At which pressure does Al2O3 (C2/m) attain a lattice parameter b of 2.8967 Å, within 0.0020 Å? The question was addressed by a series of PBEsol calculations in SIESTA. The runs are restricted to the settings 0, 2.5, 5 and 7.5 GPa.

An initial calculation at 0 GPa resulted in 2.9303 Å. It is known that pressure usually shortens the lattice parameters. Because the current value is too high, 5 GPa was chosen next, and it yielded 2.9073 Å. From a straight line through the last two points, the target is expected at approximately 7.3 GPa, so the nearest available setting, 7.5 GPa, was used next, giving 2.8976 Å. The target of 2.8967 Å is thereby met within the tolerance, and the search was stopped.